The task is to find the biaxial strain in the (0001) plane that puts the minimum direct gap of HfSiC2 (R3m) at 2.403 eV, with a tolerance of 0.006 eV. We calculate with GLLB-SC, using GPAW. The geometries come from an earlier relaxation with PBEsol, not from the method used for the values. The available settings are -0.5, 0, +0.5 and +1 %. There are no runs at any other setting.

Starting point: 0 %, which gives 2.444 eV. −0.5 % next, since the result is too high and a single run shows no direction. It gives 2.406 eV. That is within the tolerance, so the search stops here.